## Share of S replaced by Se as a handle on the band gap of CdS (zinc blende)

Here's a search for the share of S replaced by Se at which CdS (zinc blende) has a band gap of 1.03 eV (tolerance 0.03 eV). All runs are r2SCAN, done in VASP. For reference, the setup only allows runs at 0, 25, 50, 75 and 100 %.

The first run, at 0 %, gives 1.53 eV. That first value was too high, and because it came from the setting at the edge of the range, there's just one direction left to try. 50 % came next and gave 1.22 eV. A straight line through the last two runs hits the target at about 81 %. The nearest setting available is 75 %, which gives 1.12 eV. From the last two runs, a linear estimate gives about 98 %. The next run is at 100 %, the closest setting available, and it gives 1.02 eV. Good enough, as it's inside the tolerance, and the search ends there.